Tuning the mean nearest-neighbour distance of W2MoSe3S3 (single layer) by biaxial strain in its plane

At which biaxial strain in its plane does W2MoSe3S3 (single layer) have a mean nearest-neighbour distance of 2.4714 Å, within 0.0010 Å? We answer this question with GFN1-xTB calculations in tblite 0.8.0. Our runs are limited to the settings 0, +1, +2 and +3 %.

We start at +1 % and obtain 2.4647 Å.

So far the result is too low. We know that stretching a crystal usually moves its atoms apart. This points to +2 %, which yields 2.4716 Å. Since the value is within the tolerance, the search ends.